Which of 12 crystals of space group P3m1 has a band gap of 1.75 eV, within 0.07 eV? The band gap is calculated for one candidate at a time with WC in FLEUR. The crystal structures had been relaxed with PBEsol before these calculations.

Known values of mean atomic mass for all candidates:

```
candidate  mean atomic mass (u)
CoIr                     125.58
MgZnSeS                   50.18
TiTaNbC3                  59.63
CdHgTeSe                 129.89
Al3Sb2As                  66.56
Ca2SbCl                   59.34
Al2CuAg                   56.34
ZnCd2S3                   64.40
ScGa2N3                   37.74
AlInAsP                   61.92
GaInAsP                   72.61
AlBSb2                    70.33
```

Among crystals of space group P3m1, a higher mean atomic mass has mostly gone with a smaller band gap in earlier results, and the search uses this.

The first candidate is GaInAsP, with a band gap of 0.22 eV. To raise the value, the next choice has a lower mean atomic mass: ScGa2N3, with 37.74 u, giving 1.99 eV. Drawing a straight line through the last two points gives a mean atomic mass of about 42.47 u for the target. MgZnSeS, with 50.18 u, is the nearest remaining candidate and gives 1.76 eV. With this result, the crystal fits the target of 1.75 eV, and no further candidates are needed. The search took three runs.